For ZnCdTe2 (R3m), which pressure gives a maximum zone-centre phonon frequency without LO shift of 172.5 cm⁻¹, within 0.6 cm⁻¹? We answer this with calculations in GPAW, using PBE. Only the settings 0, 0.5, 1 and 2 GPa are available for calculation.

The search starts at 0 GPa. The result there is 165.8 cm⁻¹. With the first run already at an end of the range and its value too low, there was just one direction left to go. Moving that way to 0.5 GPa gave 169.0 cm⁻¹.

Drawing a straight line through the last two results, we expect the target at about 1.05 GPa. The nearest setting we can use is 1 GPa. It gives 172.1 cm⁻¹. That is close enough to the target to count, and the search ends here.